# Searching crystals of space group I-42d for a target density

This search goes through 11 crystals of space group I-42d one at a time, calculating the density with CHGNet 0.3.0 in the chgnet package, until one reaches 4.60 g/cm³ within 0.09 g/cm³.

The table lists the known mean atomic mass of every candidate.

```
candidate  mean atomic mass (u)
AlCuSe2                   62.12
AgInTe2                  119.47
CaGeH2O4                  22.34
AgGaS2                    60.43
AlCuS2                    38.66
GaAgSe2                   83.88
ZnSiP2                    38.85
InCuTe2                  108.39
GaCuS2                    49.35
MgSiN2                    20.10
AlAgTe2                   97.51
```

Going by earlier results for crystals of space group I-42d, candidates with a higher mean atomic mass should mostly have a higher density, so the choice is made on that basis. The search starts with AgInTe2, giving 5.63 g/cm³. Too high. A lower mean atomic mass should help, so AlAgTe2 (97.51 u) comes next, giving 5.19 g/cm³. A linear estimate from the last two points suggests a mean atomic mass near 68.06 u. The closest remaining candidate is AlCuSe2, at 62.12 u, giving 4.64 g/cm³. That identifies the crystal sought, and no further candidates are needed.